**CoPtO2 (R-3m): setting the lattice parameter c by way of the pressure**

Here the task is to find which pressure gives CoPtO2 (R-3m) a lattice parameter c of 17.696 Å, within 0.003 Å, and PBEsol calculations in Quantum ESPRESSO do the work. We're limited here, because the only settings available for a run are 0, 1.5, 3 and 4.5 GPa.

We start at 0 GPa, which gives 17.731 Å. The value so far is too high, and since pressure usually shortens the lattice parameters, the next setting to try is 3 GPa, which gives 17.697 Å. That meets the target. At 3 GPa we have 17.697 Å, and it took two runs to get there.